I search for the pressure that gives LuPb2AsO6 (P4/mmm) a mean nearest-neighbour distance of 2.0639 Å, within 0.0030 Å. The runs use r2SCAN in VASP. I can run the calculations at 0, 5, 10, 15 and 20 GPa and at no other settings.

The first result, at 0 GPa, is 2.1165 Å. The value so far is too high. Since pressure usually brings the atoms closer together, I move to 5 GPa, which gives 2.0959 Å. Drawing a straight line through the last two results, I expect the target near 12.8 GPa. I run the nearest available setting, 15 GPa, and get 2.0621 Å. That is within the tolerance, and the search stops here.